This section finds the biaxial strain in the (001) plane giving MnFe2Ni3 (P2/m) a net spin moment per atom of 1.31 μB, within 0.01 μB, using AM05 calculations in SIESTA. Crystal structures were relaxed with PBEsol before these calculations. The permitted settings are -2.25, -1.5, -0.75 and 0 %. No other values can be requested.

At −1.5 %, the first calculation yields 1.34 μB. This is too high. A single run does not show which direction lowers the value, so a second run is made at 0 %. It gives 1.44 μB. A straight line through the last two runs reaches the target at about −1.95 %. The nearest available setting is −2.25 %, which gives 1.31 μB. This value meets the target within the tolerance, and the search is finished after three runs.